At which pressure does the lattice parameter c of La2AlGaO6 (R-3) reach 13.0861 Å, within 0.0200 Å? Calculations with MACE-MPA-0 in MACE answer this. The available settings are 0, 5, 10, 15 and 20 GPa. Runs at other settings are not possible.

A first run at 20 GPa yields 12.9154 Å. So far the value is too low. Given that pressure usually shortens the lattice parameters, 10 GPa is run next and produces 13.0915 Å. The result lies within the tolerance of the target, and the search stops after two runs. Interpolation between the runs puts an exact 13.0861 Å at about 10.31 GPa.